Here we ask which of 10 point defects in crystals that contain oxygen comes within 0.1 % of a change in volume per atom of 1.5 %. Calculations with HSE06 in the unnamed code are run for one candidate after another. For each candidate, the distance to the site's neighbours is already known from earlier calculations. The values are collected in the following table.

```
candidate  crystal structure                      defect  mean distance to neighbours (Å)
Ti3Pb2O8                C2/m  Ga-doped, cell of 26 atoms                             1.84
Li7TaO6                   R3  Na-doped, cell of 28 atoms                             2.19
ZrO2                  P2_1/c  Si-doped, cell of 24 atoms                             2.29
TiO2                I4_1/amd  Pd-doped, cell of 30 atoms                             1.97
CuScO2              P6_3/mmc   Y-doped, cell of 32 atoms                             2.23
ZnGa2O4               spinel  Cd-doped, cell of 56 atoms                             2.11
NbGaO4                  C2/m   S-doped, cell of 36 atoms                             2.25
ScV2AgO7                  C2   W-doped, cell of 33 atoms                             1.79
NbInO4                  P2/c   P-doped, cell of 24 atoms                             2.40
Ba2IrO4               I4/mmm   F-doped, cell of 35 atoms                             2.22
```

Earlier results for point defects in crystals that contain oxygen show that those with a larger distance to the site's neighbours mostly have a larger change in volume per atom as well. We use this to guide the choice among the candidates.

We begin with Ga-doped Ti3Pb2O8, which gives -1.7 %. We are too low, which points to a crystal with a larger distance to the site's neighbours. With 2.11 Å, Cd-doped ZnGa2O4 fits, and it gives 1.3 %. Joining the last two results with a straight line points to a distance to the site's neighbours of about 2.13 Å. Among the remaining crystals, Na-doped Li7TaO6 is closest with 2.19 Å. It yields 3.6 %. Here the search stops. If we follow the rule that guided it and take the results so far into account, the wanted crystal should have a distance to the site's neighbours no lower than 2.11 Å and no higher than 2.19 Å. No untried candidate lies in that interval. Our closest result was for Cd-doped ZnGa2O4, which gave 1.3 %.